This section finds the biaxial strain in the (001) plane that gives RbKIBr (P4/mmm) a minimum direct gap of 4.366 eV. The tolerance is 0.007 eV. r2SCAN calculations in Quantum ESPRESSO are used. The crystal structures were relaxed beforehand with PBE. Only the settings 0, +1.2, +2.4 and +3.6 % can be used.

We start at 0 %. The result is 4.519 eV. The search started at an end of the range. That result is too high. The remaining settings all lie on one side. We run +1.2 % next and obtain 4.466 eV.

Drawing a straight line through the last two results gives about +3.5 %. At +3.6 %, the nearest setting, the result is 4.370 eV. This lies within the tolerance. The search stops here, after three runs.